For SiC (zinc blende), the question is which strain along [001] under uniaxial stress gives a volume per atom of 10.033 Å³, with a tolerance of 0.009 Å³. The runs use Tersoff in LAMMPS. Calculations are available only at -1, 0, +1 and +2 %.

The search begins at 0 %, which gives 10.085 Å³.

The value found up to this point is too high. Stretching a crystal usually gives it more volume, so the search moves to -1 %, where the result is 10.028 Å³.

The result is within the tolerance, and with that the search is complete after two runs.